## A target shear modulus among crystals of space group Pmm2 that contain iridium

The task is to pick from 9 crystals of space group Pmm2 that contain iridium the one whose shear modulus is 66 GPa, to within 4 GPa. Each candidate in turn is calculated with MACE-MPA-0, using MACE.

We already know the mean nearest-neighbour distances from earlier calculations. They are:

```
candidate	mean nearest-neighbour distance (Å)
AgIrW2	2.7529
NiIrSi2	2.3671
Al4Ni2PtIr	2.5149
Ir5Re3	2.7085
NiCu2Ir	2.5632
NiIrW2	2.6828
NbPtIrW	2.7649
PtIrW2	2.7476
TaPtIrW	2.7744
```

Earlier results on crystals of space group Pmm2 that contain iridium show mean nearest-neighbour distance and shear modulus rising together in most cases. So a larger mean nearest-neighbour distance points to a higher shear modulus.

The first candidate is PtIrW2. Its shear modulus comes out as 161 GPa. We need to come down, so we choose Al4Ni2PtIr, whose mean nearest-neighbour distance is smaller, at 2.5149 Å. This gives 52 GPa. Assuming a straight line through the last two results, the target lies at a mean nearest-neighbour distance of about 2.5448 Å. We pick NiCu2Ir, whose mean nearest-neighbour distance of 2.5632 Å is closest, and get 66 GPa. So this crystal is the one. The search took three runs.